# Setting the mean nearest-neighbour distance of MgRh (CsCl type) by share of Rh replaced by Au

Calculations with LDA in GPAW are used to locate the share of Rh replaced by Au at which the mean nearest-neighbour distance of MgRh (CsCl type) equals 2.647 Å to within 0.007 Å. Runs are available only at 0, 25, 50, 75 and 100 %.

Run 1 at 25 %: 2.672 Å. The value exceeds the target. With a single point the direction is unknown, so the next run is at 0 %, giving 2.645 Å. This is within the tolerance, and the search ends.